Task: find the biaxial strain in the (0001) plane at which Li8HfO6 (R-3) has a minimum direct gap of 5.274 eV, give or take 0.020 eV. Each run uses PBE in Quantum ESPRESSO. Bear in mind that the runs are limited to -1, 0, +1 and +2 %.

A first calculation at 0 % gives 5.577 eV. That is too high. A second point is needed to see the trend. At +1 % the value is 5.435 eV.

From the last two runs, a linear estimate gives roughly +2.1 %. The closest setting we can use is +2 %. There the value is 5.282 eV. This is within the tolerance, so the search ends.

Here are all the runs from this section, listed in the order they were made.

```
strain (%)	minimum direct gap (eV)
0	5.577
1	5.435
2	5.282
```